Among 12 crystals that contain rhenium, I am looking for one with a volume per atom of 18.63 Å³, within 0.10 Å³. I calculate the volume per atom one candidate at a time with PBE+D3(BJ) in VASP. The mean atomic mass of each candidate is already known and is listed below.

```
candidate    structure  mean atomic mass (u)
Pt2Re2SeS7        P3m1                    89
Ta2Re2Se3S5         Pm                    94
ReMoSe4             Cm                   100
ReW2MoS8          Imm2                    76
ReWSn2S8          P3m1                    72
Ti3ReS8          P-6m2                    49
ReMo3Se3S5          Cm                    73
NbReWMoS8         Pmm2                    68
VReTe3S           P3m1                   109
ReWS4            P-3m1                    83
Nb2ReWS8          P3m1                    68
V2Re2SeS7           Pm                    65
```

For crystals that contain rhenium, the volume per atom is mostly larger where the mean atomic mass is higher, according to earlier results. This guided my choice.

Starting with Pt2Re2SeS7, I get 17.99 Å³ for the volume per atom. Since the result is too low, I moved to ReMoSe4, whose mean atomic mass is higher at 100 u. The result is 19.57 Å³. From a linear estimate over the last two runs, the mean atomic mass should be about 93 u. The closest remaining candidate is Ta2Re2Se3S5 at 94 u, which gives 18.60 Å³. I therefore ended the search here, since this is the crystal I set out to find.